Which of 12 crystals that contain germanium has a minimum direct gap of 4.58 eV, within 0.06 eV? We answer this by calculating the minimum direct gap of one candidate after another with r2SCAN in the unnamed code. The calculations start from structures previously relaxed with rVV10. The candidates and their known mean atomic mass are as follows.

\begin{tabular}{lr}
\hline
candidate & mean atomic mass (u) \\
\hline
GeBi2Te4 (R3m) & 143.0 \\
In2Ge2O5 (P-3m1) & 50.5 \\
GeSnSb4Se8 (C2/m) & 93.6 \\
GeSnF4 (P2\_1) & 44.6 \\
GeBi2Te2S2 (R3m) & 115.7 \\
Sc3GeSbS7 (P3m1) & 46.1 \\
ScInGeS4 (R3m) & 51.5 \\
Ge3Sn5O8 (Cm) & 58.7 \\
YGe2SbTe5 (P3m1) & 110.4 \\
In3GeSbS7 (P3m1) & 63.6 \\
MgHfGe2O5 (P3m1) & 47.6 \\
GeSnTe2 (Pmn2\_1) & 111.6 \\
\hline
\end{tabular}

The choice of candidates follows a trend from earlier results for crystals that contain germanium: a higher mean atomic mass mostly comes with a smaller minimum direct gap.

As the first candidate, GeBi2Te2S2 has a minimum direct gap of 0.24 eV. Being below the target, the result calls for a lower mean atomic mass. The next candidate, GeSnF4 at 44.6 u, gives 4.56 eV. The search ends with GeSnF4, whose result of 4.56 eV agrees with 4.58 eV within the tolerance.